### Tuning the bulk modulus of Ag (fcc) by share of Ag replaced by Pt

The aim here is to find the share of Ag replaced by Pt at which Ag (fcc) has a bulk modulus of 133.9 GPa, to within 7.0 GPa. The runs were done with PBE in VASP 6.6.1. Bear in mind that we can only look at 0, 25, 50, 75 and 100 %, since those are the settings for which runs can be done here.

At 75 %, the starting point, the result is 203.1 GPa.

The value is above the target. With only one point the direction is not yet known, so we tried 25 % next and got 121.7 GPa.

Because the target lies between what 25 % and 75 % gave, we chose 50 %, which sits between the two, and got 156.6 GPa.

Here the available settings are simply too coarse. The target of 133.9 GPa falls between neighbouring settings 25 % and 50 %, and neither result is within the tolerance. Interpolating in a straight line gives about 34 %. The closest actual result is 121.7 GPa, for 25 %.